Target formation energy within crystals that contain potassium

Among 10 crystals that contain potassium, the search looks for a formation energy of −1.0301 eV/atom, within 0.0700 eV/atom. Each candidate is calculated in turn with PBEsol in VASP. For each candidate, the volume per atom from earlier calculations is as follows.

| candidate | structure | volume per atom (Å³) |
|---|---|---|
| KLiS2 | P3m1 | 23.531 |
| K2CrF6 | Fm-3m | 15.075 |
| KCdBi | P4/nmm | 32.959 |
| KTlO2 | R-3m | 15.626 |
| RbKAu2O4 | Amm2 | 20.485 |
| K2TiMoO6 | P4/mmm | 11.955 |
| KSrSiO3F | P-6m2 | 18.064 |
| K2Ge2Br3Cl3 | P-4m2 | 29.645 |
| KYHf2Se6 | Amm2 | 27.762 |
| KVSeO | Pmm2 | 22.223 |

Earlier results show a pattern for crystals that contain potassium. Those with a larger volume per atom mostly also have a higher formation energy, which guides the next pick.

Calculated first, KSrSiO3F has a formation energy of −2.6840 eV/atom.

The result falls short, so the search moves to a larger volume per atom: K2Ge2Br3Cl3 (29.645 Å³) yields −1.2291 eV/atom.

On a straight line through the last two points, the target lies near a volume per atom of 31.229 Å³. KCdBi (32.959 Å³) is nearest and yields −0.3207 eV/atom.

Outcome: no match. The results and the search rule set a window for volume per atom from 29.645 Å³ to 32.959 Å³. No untried candidate lies in the window. The closest result was −1.2291 eV/atom, for K2Ge2Br3Cl3.